On the strain along [0001] under uniaxial stress required for a prescribed mean nearest-neighbour distance of MgZnSe2 (P3m1)

For MgZnSe2 (P3m1), the strain along [0001] under uniaxial stress is sought that yields a mean nearest-neighbour distance of 2.510 Å, with a tolerance of 0.002 Å. Answers are obtained from r2SCAN calculations carried out with VASP. The set of settings at which runs were possible comprises 0, +1.5, +3 and +4.5 % and no others.

We begin at 0 %, which gives 2.489 Å.

The value obtained so far is too low. Since stretching a crystal usually moves its atoms apart, the next run used +1.5 %, which gave 2.497 Å.

The straight line through the preceding two runs meets the target at roughly +3.9 %. At the nearest available setting, +4.5 %, the result is 2.515 Å.

A linear estimate based on the last two runs places the target near +3.7 %. The closest available setting is +3 %, which yields 2.506 Å.

Although +3 % and +4.5 % are neighbouring settings whose results enclose the target of 2.510 Å, both remain outside the tolerance. The search therefore ends without a match. The closest result, 2.506 Å, belongs to +3 %, and interpolation suggests that the target would be reached at about +3.7 %.